Here the question was which of 16 crystals that contain aluminium reaches a formation energy of -0.69 eV/atom, to within 0.10 eV/atom. The candidates were done one after another with r2SCAN in the unnamed code.

The table below lists the mean nearest-neighbour distance for each candidate, as known from earlier calculations.

| candidate | structure | mean nearest-neighbour distance (Å) |
|---|---|---|
| Al2AsP | P-6m2 | 2.560 |
| AlInAu6 | P4/mmm | 2.866 |
| TiAl4Cu | I4/mmm | 2.634 |
| Al2O3 | Cmc2_1 | 1.723 |
| ScAl3C3 | P6_3/mmc | 2.061 |
| AlP | NiAs type | 2.520 |
| Al2Ge3 | Fmmm | 2.737 |
| Li3AlGa2O6 | Cm | 1.792 |
| AlCuRu2 | Heusler | 2.564 |
| BaTiAl2O6 | R32 | 1.919 |
| ZrAl2PbO6 | R32 | 1.973 |
| Y2ScAlO6 | C2/m | 1.984 |
| LuAlO3 | R-3c | 1.944 |
| Lu2ScAlO6 | C2/m | 1.973 |
| TiAl4Co | Amm2 | 2.543 |
| Al4Sb3As | Pm-3m | 2.813 |

Among crystals that contain aluminium, a larger mean nearest-neighbour distance has mostly gone with a higher formation energy in earlier results. I used that to guide the choice. I started with Y2ScAlO6, which gives -3.69 eV/atom. Too low, so the next choice is a crystal whose mean nearest-neighbour distance is larger. That is Al2Ge3, at 2.737 Å, and it comes out at 0.34 eV/atom. Drawing a straight line through the last two points, the target should lie near a mean nearest-neighbour distance of 2.545 Å. The closest remaining candidate is TiAl4Co at 2.543 Å, which gives -0.33 eV/atom. From a linear estimate based on the last two results, a mean nearest-neighbour distance of about 2.439 Å is needed. Among the remaining crystals AlP, at 2.520 Å, is nearest to that. It gives -0.44 eV/atom. The value is too high. Going to a smaller mean nearest-neighbour distance leads to ScAl3C3 at 2.061 Å, which gives -0.55 eV/atom. So the search ends here with no hit. It is worth seeing how that conclusion is reached. The results and the guiding rule together say the wanted crystal should have a mean nearest-neighbour distance between 1.984 Å and 2.061 Å, and when I checked the candidates we had not run yet, none of them fell between those values. The closest result was ScAl3C3's, at -0.55 eV/atom.